We seek the pressure at which AlRh (CsCl type) has a volume per atom of 12.76 Å³, to within 0.04 Å³, and we use rSCAN in GPAW 26.7.0 to find it. Our calculations admit no settings other than 0, 5, 10 and 15 GPa.

The first run, at 0 GPa, gives 13.32 Å³. So far the value is too high. Given that pressure lowers the volume per atom, the search turns to 5 GPa, where the calculation yields 13.02 Å³. The last two runs, joined by a straight line, point to roughly 9.3 GPa. We choose 10 GPa, the nearest available setting, and find 12.75 Å³. Here the result reaches the target of 12.76 Å³ within the tolerance, and the search ends.